The target is a band gap of 2.144 eV ± 0.020 eV for Ga3InO6 (R3). The biaxial strain in the (0001) plane is varied, and each setting is evaluated with PBEsol in VASP. Runs can be carried out at -2.4, -1.6, -0.8 and 0 % and at no other settings.

The first run, at 0 %, gave 2.097 eV. The first run was made at the extreme end of the available settings, and its result was too low. Only settings on one side therefore remain, and −1.6 % was taken next. It gave 2.276 eV. As the results at −1.6 % and 0 % fall on either side of the target, −0.8 % was calculated next and gave 2.194 eV. Neither −0.8 % nor 0 % gives a result within the tolerance of the target, although 2.144 eV lies between the two. No further settings are available between them. The best result is 2.097 eV, obtained with 0 %, and the target corresponds to about −0.39 % on a straight line between the two results.